We wish to know the biaxial strain in the (0001) plane at which the band gap of CaMg2Sb2 (P-3m1) comes to 0.89 eV, give or take 0.01 eV. Calculations with LDA, carried out in CP2K 2026.2, will settle the question. We are restricted to the settings -1.5, -1, -0.5 and 0 %, since runs are possible at these and at no others.

The first run, at 0 %, gives 0.77 eV. With the first run made at a limit of the range and its value too low, settings on only one side are left for consideration. −0.5 % is selected next. The result is 0.83 eV. Drawing a straight line through the two most recent results, we expect the target near −1.00 %. We therefore run at −1 %, the closest setting to hand, and obtain 0.89 eV. The value is now close enough to 0.89 eV, and no further runs are needed.